### Finding the biaxial strain in the (010) plane that gives MgZn2CdO4 (Pm) a target density

At which biaxial strain in the (010) plane does the density of MgZn2CdO4 (Pm) come to 5.095 g/cm³, within 0.007 g/cm³? Calculations with MACE-MPA-0 in MACE answer the question. Runs exist only at the following settings: -1, 0, +1 and +2 %.

A first run at 0 % returns 5.140 g/cm³. So far the result is too high. Because stretching a crystal usually lowers its density, the next run uses +1 % and obtains 5.092 g/cm³. With this result inside the tolerance, the search is complete. An interpolation between the runs places the exact value of 5.095 g/cm³ near +0.94 %.